# Screening crystals that contain aluminium for a chosen value of formation energy

Which of the 11 crystals that contain aluminium has a formation energy of -1.738 eV/atom, within 0.090 eV/atom? We calculate the formation energy of one candidate after another with SevenNet-l3i5+D3(BJ) in SevenNet 0.13.0.

From earlier calculations, the mean nearest-neighbour distance of each candidate is already known, and the values are listed below.

```
candidate       structure  mean nearest-neighbour distance (Å)
AlGaAg2S4             I-4                               2.3308
AlGaO3                R32                               1.8999
Sc2AlN3            I4/mmm                               2.0798
AlInCu2O4            Imm2                               1.8969
AlGa2In3N6             Cm                               1.9875
ScAl2GaN4            P4mm                               2.0009
AlInO3                R3m                               1.9464
SrAl2SnO6             R32                               1.9691
LuAlO3               P3m1                               1.9410
AlGa10InAs2P10         P1                               2.3232
BaTiAl2O6             R32                               1.9258
```

Earlier results for crystals that contain aluminium show that those with a larger mean nearest-neighbour distance mostly have a higher formation energy, and we use this to guide the choice of the next candidate. For the first candidate, BaTiAl2O6, the calculation gives -2.750 eV/atom. The value is too low. A larger mean nearest-neighbour distance should help, so we take Sc2AlN3, whose mean nearest-neighbour distance is 2.0798 Å, and obtain -1.763 eV/atom. We have therefore found the crystal in question and can stop here.